Finding the pressure that gives Mo (bcc) a chosen lattice parameter a

At what pressure does the lattice parameter a of Mo (bcc) reach 3.0964 Å, to within 0.0030 Å? We answer this with calculations using PBEsol in VASP 6.6.1. We can carry out runs at 0, 5, 10 and 20 GPa and at no other settings.

Starting at 0 GPa, we find 3.1305 Å. So far the value is too high. Physics gives a clear hint here: pressure usually shortens the lattice parameters. Following that hint, we move to 10 GPa and obtain 3.0960 Å. This meets the tolerance, and no further runs are needed.